We want to find, among 10 crystals that contain yttrium, a crystal whose maximum zone-centre phonon frequency without LO shift is 350 cm⁻¹, allowing 30 cm⁻¹. The maximum zone-centre phonon frequency without LO shift is calculated for one candidate after another with PBEsol in GPAW.

Before choosing, we list the mean nearest-neighbour distance of each candidate, which earlier calculations have already provided.

```
candidate	mean nearest-neighbour distance (Å)
YFe2 (cubic Laves)	2.67
YTaSi2O8 (I-4m2)	1.73
YB6 (Pm-3m)	1.82
YPtSb (half-Heusler)	2.82
LuY2ScO6 (P-6m2)	2.13
YAl2 (cubic Laves)	2.92
YMoSi (P4/nmm)	2.70
YSc2N3 (Immm)	2.25
Y4As2S3 (P-6m2)	2.71
RbYTeO (Pmm2)	2.53
```

For crystals that contain yttrium, earlier results suggest that where the mean nearest-neighbour distance is larger, the maximum zone-centre phonon frequency without LO shift is mostly lower. That points us toward the next candidate. First we calculate YPtSb and obtain 186 cm⁻¹. The result falls short of the target. Next comes YMoSi, with a smaller mean nearest-neighbour distance of 2.70 Å, and it gives 348 cm⁻¹. This crystal satisfies the requirement, and we can stop after two runs.